Finding the pressure that gives Sn3Te2Se (P-3m1) a target maximum zone-centre phonon frequency without LO shift

This search aims to find the pressure at which Sn3Te2Se (P-3m1) attains a maximum zone-centre phonon frequency without LO shift of 142 cm⁻¹, to within 1 cm⁻¹, using PET-OMAD-S calculations in UPET 0.3.1. Only the settings 0, 2, 4 and 8 GPa were available for the calculations, and any answer must be drawn from them.

The search opens with a run at 8 GPa, which gives 161 cm⁻¹. With the first run at a limit of the range and its value too high, the search could move in one direction only. It turned next to 4 GPa, and the result was 151 cm⁻¹. From the last two runs, a linear estimate puts the target at roughly 0.4 GPa. At 0 GPa, the closest setting available, the result is 136 cm⁻¹. A linear estimate from the last two runs points to about 1.6 GPa, so we run at 2 GPa, the closest available setting, and obtain 143 cm⁻¹. This lies within the tolerance, so the search ends here.